In this example we had 11 crystals that contain iron and wanted to find one with a band gap of 3.9 eV, within 0.2 eV. We calculated the band gap with HSE03 in VASP 6.6.1, one candidate at a time. All structures had been relaxed with PBE before we ran the calculations described here. To guide the search, we used the mean atomic mass, which was already known for all candidates. The table below gives it.

| candidate | mean atomic mass (u) |
|---|---|
| Al2FeF9 (P-3m1) | 23 |
| FeSO4 (Cmcm) | 25 |
| GaFeSb2O6 (R3) | 47 |
| SrMg2FeH8 (P-3m1) | 17 |
| Mg2FeH6 (Fm-3m) | 12 |
| LiFePO4 (Pnma) | 23 |
| Fe2SnPbO6 (R3) | 53 |
| FeRuBi2O6 (C2/m) | 67 |
| FeSe (NiAs type) | 67 |
| LaFeS3 (cubic perovskite) | 58 |
| LiScFe2O4 (P4/mmm) | 28 |

We used a trend seen in earlier results for crystals that contain iron: those with a higher mean atomic mass mostly had a smaller band gap. This guided which candidate we picked.

As the first candidate we took FeSe. The result was 0.0 eV. Since the value was too low, the next candidate needed a lower mean atomic mass. We took FeSO4 (25 u), which gave 3.5 eV. The last value was too low, so we looked for a lower mean atomic mass. With 23 u, LiFePO4 fit, and it gave 3.8 eV. Its result fell within the tolerance of the target, and we ended the search after three runs.